The question here is at which pressure the lattice parameter a of Si4Ge4PbC (R3m) reaches 3.449 Å, within 0.006 Å. Calculations with rev-vdW-DF2 in VASP are used to answer it. Calculations can be run only at the following settings: 0, 2, 4 and 6 GPa.

A first run at 0 GPa gives 3.572 Å. So far the result is too high. It is known that pressure usually shortens the lattice parameters, and this points to 4 GPa as the next setting. That run gives 3.491 Å. Drawing a straight line through the last two results gives about 6.1 GPa for the target. The closest setting that can be run is 6 GPa. It gives 3.451 Å. The value falls within the tolerance of the target, which completes the search in three runs.